Among 13 crystals of space group Amm2, the aim is to find one with a density of 12.0 g/cm³, within 0.4 g/cm³, calculating one candidate at a time with rev-vdW-DF2 in CP2K.

The following table gives the known mean atomic mass of every candidate.

```
candidate	mean atomic mass (u)
HgSbI2N	118
Pb2SeS	131
Ta2WCN2	98
PdPt5SiGe2	139
Ca2GaSn	67
BaTiO3	47
Cd2SeS	84
Ru2BrCl5	57
CaTiO3	27
AlBN2	16
TiAlRu	59
GaB3Sb4	74
ZrTiGe2	71
```

The choice of the next candidate draws on earlier results for crystals of space group Amm2: there, a higher mean atomic mass mostly accompanies a higher density.

Starting with HgSbI2N, the calculation gives 5.8 g/cm³. With the value too low, PdPt5SiGe2 follows, having a higher mean atomic mass of 139 u. It gives 15.1 g/cm³. According to a linear estimate from the last two results, the target lies at a mean atomic mass of about 132 u. Among those left, Pb2SeS is nearest (131 u) and gives 7.6 g/cm³. After three runs, the search ends without a match. Going by the results so far and the rule that guided the search, the wanted crystal should have a mean atomic mass between 131 u and 139 u, yet none of the untried candidates falls in that range. The closest result was that of PdPt5SiGe2, with 15.1 g/cm³.